A value of the biaxial strain in the (0001) plane is looked for at which the mean nearest-neighbour distance of MoSeS (P3m1) lies within 0.0005 Å of 2.4558 Å. The calculations are done in UPET with PET-OMat-S+D3(BJ). For this question, the settings at which runs can be carried out are -0.5, 0, +0.5 and +1 %, and no others.

The search is started at 0 %, where 2.4521 Å is obtained. The result obtained so far is too low. This can be corrected by using the fact that stretching a crystal usually moves its atoms apart. On that basis +1 % is chosen, giving 2.4589 Å. From the last two runs, a straight line gives about +0.54 % for the target. The closest available setting, +0.5 %, is chosen, and 2.4555 Å is found. The required accuracy has been reached, and the search is finished with three runs.